Searching single layers for a wanted electron affinity

Which of 11 single layers has an electron affinity of 3.709 eV, within 0.080 eV? The electron affinity is calculated with rev-vdW-DF2 in VASP, one candidate at a time. Before these calculations, the structures had been relaxed with another method, PBE+D3(BJ).

From earlier calculations, the band gap is already known for each candidate:

| candidate | band gap (eV) |
|---|---|
| InSe | 1.552 |
| WS2 | 1.926 |
| GaS | 2.499 |
| GeSnSe4 | 0.197 |
| Hf3TiS8 | 0.579 |
| SnO | 3.023 |
| WMoSe4 | 1.518 |
| MoS2 | 1.788 |
| SnS2 | 1.513 |
| PbI2 | 2.534 |
| ZrHf2Se6 | 0.433 |

For single layers, the band gap and the electron affinity mostly move in opposite directions in earlier results, with a larger band gap going with a smaller electron affinity. The choice below follows this.

The first candidate is MoS2, with an electron affinity of 4.342 eV. Since the result is too high, we pick a crystal with a larger band gap, namely GaS (2.499 eV), and get 3.985 eV. The result is too high, so the search moves to a larger band gap. For PbI2, with 2.534 eV, the value is 3.960 eV. With the value above the target, SnO is chosen for its larger band gap of 3.023 eV. It yields 2.584 eV. No untried candidate has a band gap between 2.534 eV and 3.023 eV, which is where the results so far and the search rule place the wanted crystal. With that, the search is over after four runs. The nearest value came from PbI2: 3.960 eV.